## Setting the uniaxial stress of AlGa4InN6 (Cmmm) by varying the strain along [001] under uniaxial stress

The aim here is to find the strain along [001] under uniaxial stress at which the uniaxial stress of AlGa4InN6 (Cmmm) comes to -2.018 GPa, within 0.400 GPa. Each step is a rev-vdW-DF2 calculation run in CP2K. Calculations are available only at -1.6, -0.8, +0.8 and +1.6 %, so the answer has to be one of these settings.

The search opens with a run at +0.8 %, which gives 1.690 GPa. -1.6 % is the next choice: the value is too high, and more stretching needs more tensile stress. It yields -3.775 GPa.

A straight line through the last two runs reaches the target at about -0.83 %. The nearest available setting is -0.8 %, which gives -1.793 GPa. Since this is within the tolerance of the target value, the search is complete after three runs.